## Dependence of the volume per atom of GaInS3 (R-3) on the strain along [0001] under uniaxial stress

This section determines the strain along [0001] under uniaxial stress that brings the volume per atom of GaInS3 (R-3) to 19.759 Å³, to within 0.020 Å³, using r2SCAN+D3(BJ) as implemented in the unnamed plane-wave code. Calculations are available only at the settings -1.5, -0.75, 0, +0.75 and +1.5 %.

The initial run is made at 0 % and gives 19.907 Å³.

At this stage the value was too high. It is known that stretching a crystal usually gives it more volume. The search therefore turned to -0.75 %, and the result was 19.830 Å³.

A straight line through the last two runs reaches the target at about -1.44 %. The nearest available setting is -1.5 %, which gives 19.755 Å³.

That result is within the tolerance, and the search is complete after three runs.

The table below lists all runs described above, in the order in which they were carried out.

<table>
<tr><th>strain (%)</th><th>volume per atom (Å³)</th></tr>
<tr><td>0</td><td>19.907</td></tr>
<tr><td>-0.75</td><td>19.830</td></tr>
<tr><td>-1.5</td><td>19.755</td></tr>
</table>